**Biaxial strain in the (001) plane required for a target density in AlGa2SbAs2 (Cm)**

The aim is to find the biaxial strain in the (001) plane at which AlGa2SbAs2 (Cm) has a density of 5.11 g/cm³, to within 0.01 g/cm³. Calculations were performed with LDA using CP2K. Results exist for the settings -2, -1, 0, +1 and +2 % only. Intermediate settings were not computed.

A first calculation at 0 % gives 5.04 g/cm³. As stretching a crystal usually lowers its density, and the value obtained so far was too low, the search continued with -1 %. The result was 5.11 g/cm³. The result is close enough to 5.11 g/cm³, so no further runs are needed. The search took two runs.